We now ask at which biaxial strain in the (010) plane the volume per atom of Al7Co2Ni5 (P2/m) reaches 11.567 Å³, to within 0.020 Å³, and we answer this with calculations using LDA in VASP. The only settings at which we can run the calculation are -1.2, 0, +1.2 and +2.4 %.

Our first run is made at 0 % and returns 11.298 Å³.

To correct a value that is too low, we use the fact that stretching a crystal usually gives it more volume. It points to +1.2 % as the next setting, for which we find 11.420 Å³.

A linear estimate from the last two runs places the target near +2.6 %. The nearest setting we can use is +2.4 %, and there the calculation gives 11.563 Å³.

The result therefore lies close enough to the target of 11.567 Å³, and we stop after three runs.